Calculations at the PBEsol level in VASP are used here to find, one by one, which of 8 crystals that contain antimony has a minimum direct gap of 2.0 eV, within 0.1 eV.

Each candidate's formation energy, taken from earlier calculations, appears in the following table.

\begin{tabular}{lrr}
\hline
candidate & structure & formation energy (eV/atom) \\
\hline
B5Sb2P3 & R3m & 0.045 \\
LiNbAlSbO6 & Pm & -2.376 \\
Ga5Sb4P & I-4 & -0.160 \\
AuW2SbO8 & P2 & -1.635 \\
Al3Sb2As & P3m1 & -0.186 \\
AlGa2InSb4 & Pmm2 & -0.093 \\
Al2Ga2SbAs3 & Fmm2 & -0.288 \\
Al3Ga2Sb4As & Imm2 & -0.158 \\
\hline
\end{tabular}

For crystals that contain antimony, earlier results indicate that minimum direct gap mostly falls where formation energy is higher. The search uses this to pick candidates. A first calculation on AlGa2InSb4 yields 0.1 eV. Too low. Next is LiNbAlSbO6, whose formation energy of −2.376 eV/atom is lower, with a result of 2.9 eV. From the last two results, a straight line points to a formation energy of about −1.642 eV/atom. Closest to that is AuW2SbO8, with −1.635 eV/atom, which gives 1.4 eV. With three runs completed, the search comes to an end without finding the wanted crystal. Both the results and the rule behind the search point to a formation energy between −2.376 eV/atom and −1.635 eV/atom. Among the candidates not yet computed, none has a value in that interval. The best result remains AuW2SbO8's, with 1.4 eV.